Among 12 crystals of space group I4/mmm, a density of 1.145 g/cm³, within 0.200 g/cm³, is sought. Each candidate is calculated in turn with PBEsol in GPAW 26.7.0. Each candidate is listed with its known mean atomic mass:

| candidate | mean atomic mass (u) |
|---|---|
| CeAg2Si2 | 82.4 |
| Mg2ZnO3 | 27.0 |
| Na | 23.0 |
| LaCu2Si2 | 64.4 |
| ZrV3N4 | 37.5 |
| Al8CoCu2Ru | 41.9 |
| Pb3Te2Se | 159.3 |
| FeCo8Se6S2 | 62.7 |
| CsAuI3 | 142.1 |
| ZrTa2C3 | 81.5 |
| RbI3 | 116.5 |
| Sc2InN3 | 41.1 |

Among crystals of space group I4/mmm, those with a higher mean atomic mass have mostly had a higher density in earlier results, and the search uses this.

1. The first candidate is Pb3Te2Se, with a density of 8.364 g/cm³.
2. Too high. Next is a crystal with a lower mean atomic mass: ZrV3N4, at 37.5 u. It gives 6.599 g/cm³.
3. The value lies above the target, so Na is chosen for its lower mean atomic mass, 23.0 u. It yields 1.052 g/cm³.

That is close enough to the target, and this crystal is the one looked for.